Finding the biaxial strain in the (100) plane that gives BaTiO3 (P4mm) a target minimum direct gap

We want the minimum direct gap of BaTiO3 (P4mm) to come to 2.715 eV, give or take 0.008 eV, and we look for the biaxial strain in the (100) plane that does this. Each run is a PBE+U calculation in SIESTA 5.4.2. The structures used here had already been relaxed with another method, PBEsol. Only -1.5, -0.75, 0, +0.75 and +1.5 % can be chosen as settings for a run.

We start at 0 % and obtain 2.647 eV. That is too low, and from a single run we cannot tell which way to go. A second run at -0.75 % gives 2.602 eV. We went the wrong way, so the next run is at +1.5 % instead. It gives 2.714 eV. Since this lies within the tolerance, we stop here.